### Ionisation energy of Ga2In2SbAs3 (Cm) as a function of thickness of a film with (010) faces

Task: find the thickness of a film with (010) faces that brings the ionisation energy of Ga2In2SbAs3 (Cm) to 4.78 eV (tolerance 0.02 eV). Method: PBEsol, program: Quantum ESPRESSO 7.5. Admissible settings: 4.2, 6.3, 8.4 and 10.6 Å. No intermediate values can be computed.

The search begins at 6.3 Å, where the value is 4.88 eV.
Too high. To find the direction, a second run follows at 10.6 Å, with the result 4.78 eV.
The deviation from the target 4.78 eV is within the tolerance. The search ends here.